To find where the volume per atom of HfSe2 (CdI2 type) comes to 24.184 Å³, within 0.030 Å³, we vary the biaxial strain in the (0001) plane and calculate each setting with PBE+D3(BJ) in GPAW. We can compute the crystal only at -1.5, -1, -0.5 and 0 %.

We start at -1.5 % and obtain 23.597 Å³.

So far the result is too low, and physics points the way: stretching a crystal usually gives it more volume. The search therefore tries -0.5 % and obtains 23.991 Å³.

A linear estimate from the last two results points to about -0.01 %. We run the closest setting, 0 %, and get 24.189 Å³.

That meets the target of 24.184 Å³ within the tolerance, so no further runs are needed.